The aim is a minimum direct gap of 6.38 eV for CdF2 (fluorite), within 0.02 eV. The pressure required is searched for with G0W0@PBE in VASP. The crystal structures had been relaxed beforehand with r2SCAN. No settings other than 0, 4, 8 and 12 GPa were considered in the runs.

At 12 GPa, the first run yields 6.48 eV. Since the value at the extreme setting was already too high, the search is limited to the settings on one side. 4 GPa is tried next and gives 6.26 eV.

Linear estimation from the last two results gives about 8.4 GPa. At 8 GPa, the nearest setting available, 6.38 eV is obtained. This is within the tolerance, and the search is ended.